This search looks for the biaxial strain in the (001) plane that brings the band gap of MnZnS2 (Cm) to 1.312 eV, with a tolerance of 0.005 eV, using PBE calculations run in GPAW. The available settings for this search are -0.5, 0, +0.5 and +1 %, so the answer has to be taken from these alone.

The first run, at +0.5 %, gives 1.280 eV. Because the value lies below the target and the direction is not yet known, we add a run at +1 %. It yields 1.312 eV. This lies within the tolerance, which completes the search.